The aim is to find the biaxial strain in the (010) plane that brings the volume per atom of Ti4NbN5 (C2/m) to 9.72 Å³, to within 0.02 Å³. Calculations use PBEsol in SIESTA. Runs can only be done at -1, 0, +1 and +2 %.

At 0 %, the first result is 9.61 Å³. So far the result is too low. Given that stretching a crystal usually gives it more volume, +1 % is the natural next step, and it gives 9.73 Å³. That is close enough to the target of 9.72 Å³, and the search stops here.